Among 12 films with (11-20) faces that contain tellurium, we look for an ionisation energy of 4.908 eV, allowing 0.040 eV. Candidates are calculated one after another with PBEsol in CP2K 2026.2. From earlier calculations, the candidates have the following values of band gap.

```
candidate,crystal structure,film,band gap (eV)
GeTe(11-20),R3m,12.5 Å,0.642
Zn4Te2SeS(11-20),P3m1,8.2 Å,1.924
Cd2Pb3Te2S3(11-20),R3m,8.4 Å,1.008
Pb2TeSe(11-20),R-3m,8.9 Å,0.818
Ag6TeO6(11-20),R-3,10.3 Å,0.208
Al2TeC(11-20),R3m,9.1 Å,0.353
Hg3Te2S(11-20),P3m1,4.5 Å,1.335
Sn3Te2Se(11-20),P-3m1,8.7 Å,0.367
ZnTe(11-20),wurtzite,8.6 Å,2.078
HgCdTe2(11-20),P3m1,6.9 Å,1.549
Ge4SnTe2S3(11-20),R3m,4.0 Å,1.109
GeSnTeSe(11-20),R3m,4.2 Å,0.750
```

For films with (11-20) faces that contain tellurium, earlier results suggest that the ionisation energy is mostly higher where the band gap is larger, and the search follows this trend.

Starting with Zn4Te2SeS(11-20), we obtain an ionisation energy of 5.410 eV. The value is above the target. The next candidate should have a smaller band gap. Ge4SnTe2S3(11-20) has 1.109 eV, and it gives 4.883 eV. The search ends here, since this crystal is the one that matches 4.908 eV.